At which biaxial strain in the (0001) plane does the band gap of GaAlN2 (P3m1) reach 3.576 eV, within 0.010 eV? I ran r2SCAN+D3(BJ) calculations in GPAW 26.7.0 to find out. Structures: relaxed earlier with PBEsol, then used as they were. The settings we could run are -2.4, -1.2, 0, +1.2 and +2.4 %. Nothing in between was computed.

Run 1 at +2.4 % comes out at 3.148 eV. First run: an extreme setting, and the value is too low. There is nothing further out in that direction, so the search moves the other way. 0 % gives 3.514 eV. Good direction, too small a step. At -1.2 % the result is 3.572 eV. That meets the target of 3.576 eV within the tolerance. The search is finished.